The question is which biaxial strain in the (110) plane brings the density of NiPt3 (Cu3Au type) to 18.48 g/cm³, within 0.02 g/cm³. It is answered by MACE-MPA-0 calculations carried out with MACE. Runs are available at -3.6, -2.4, -1.2 and 0 % and at no intermediate or further settings.

Starting at -2.4 %, the calculated value is 18.60 g/cm³.

So far the result is too high. From physics, stretching a crystal usually lowers its density. Accordingly, -1.2 % was run next, and it gave 18.47 g/cm³.

This is sufficiently close to the target of 18.48 g/cm³, so the search ends after two runs.